For HfTaNb2C4 (Cmmm), we look for the pressure that gives a mean nearest-neighbour distance of 2.2479 Å, accepting a deviation of 0.0005 Å. The runs are done with MACE at the MACE-MPA-0 level. In this protocol, the allowed settings are fixed to 0, 1.5, 3 and 4.5 GPa. Intermediate settings cannot be run.

At 3 GPa, the first calculation gives 2.2443 Å.

Known from physics: pressure usually brings the atoms closer together. With the current value too low, the search moves to 1.5 GPa and obtains 2.2476 Å.

Since this value is within the tolerance, we stop here, after two runs.